Searching crystals that contain scandium for a target effective electron mass

The aim is an effective electron mass of 0.67 mₑ (within 0.05 mₑ) among 11 crystals that contain scandium. PBEsol calculations in VASP 6.6.1 treat one candidate at a time.

Previously calculated values of the minimum direct gap for all candidates are collected in the table that follows.

```
candidate   structure  minimum direct gap (eV)
ScAl5N6            R3                      3.9
Sc2AlGa3N6         Pm                      1.4
LaSc2BiO6          R3                      3.0
ScGa3In2N6       P31m                      1.5
YSc2GaN4         P2/m                      0.4
KScSiO4          P6_3                      4.4
ScNb2InO8          P2                      3.4
ScPb2BiO6       Fm-3m                      1.9
Sc2AlGaN4         R3m                      1.4
YScAl2O6        P-3m1                      4.2
LaScSe3          P3m1                      1.5
```

Earlier results for crystals that contain scandium indicate that those with a larger minimum direct gap mostly have a larger effective electron mass, which is used to guide the search.

We begin with Sc2AlGa3N6, obtaining 0.24 mₑ.

Since the value is too low, LaSc2BiO6 is tried next, having a larger minimum direct gap of 3.0 eV. It yields 0.69 mₑ.

Since this agrees with the target of 0.67 mₑ, the search ends with this crystal.